### Among crystals that contain cadmium: a crystal with a specified formation energy

Target: a formation energy of -1.12 eV/atom, within 0.05 eV/atom, among 14 crystals that contain cadmium. Each candidate is calculated in turn using rev-vdW-DF2 in VASP. Earlier calculations supply the volume per atom for the candidates, tabulated here.

```
candidate	structure	volume per atom (Å³)
CdCuGe2O4	P4mm	12.96
CdPbSe2	Pmn2_1	27.44
CdPbI4	P2/m	39.22
CdPbS2	Cm	23.83
Cd3H4O5	P-3m1	10.81
CdPb2I6	P3m1	40.01
CdGe2SnO5	P3m1	14.80
CdSnTeSe	P-6m2	36.62
CdSiAsF	P3m1	20.49
CdMoSO6	P-42_1m	13.28
CdSnF4	R-3m	14.93
CdGe2Br6	P-3m1	29.41
ZnCdPbO3	P4mm	16.39
CdSnS2	P-6m2	30.46
```

For crystals that contain cadmium, earlier data link a larger volume per atom to a higher formation energy in most cases, and this steers the selection. A first calculation, for CdPbI4, gives -0.89 eV/atom. The last result is too high, so a crystal with a smaller volume per atom comes next: CdSnTeSe, at 36.62 Å³. It gives -0.23 eV/atom. The result for CdSnTeSe moved away from the target, against the rule of thumb, so the volume per atom is not all that counts. The search continues. As the value is above the target, ZnCdPbO3 is chosen next for its smaller volume per atom of 16.39 Å³. It yields -1.04 eV/atom. The straight line through the two latest results meets the target at a volume per atom near 14.39 Å³. The next candidate, CdGe2SnO5 (14.80 Å³), returns -1.09 eV/atom. That matches the target of -1.12 eV/atom within the tolerance, so this is the crystal looked for, found after four runs.